Setting the lattice parameter a of IrSn2 (fluorite) through the pressure

The task is set for IrSn2 (fluorite). At which pressure does its lattice parameter a come to 6.400 Å, within 0.004 Å? Calculations with SevenNet-l3i5 in SevenNet are used to answer this. Available settings: 0, 1, 2 and 4 GPa. No other settings can be run.

The starting point is 0 GPa. There, 6.438 Å is found. The present value is too high. The side to search is set by a known relation: pressure usually shortens the lattice parameters. Accordingly 2 GPa is used. It yields 6.399 Å. This lies within the tolerance of the target. The search is finished after two runs. An interpolation between the runs places exactly 6.400 Å at about 1.95 GPa.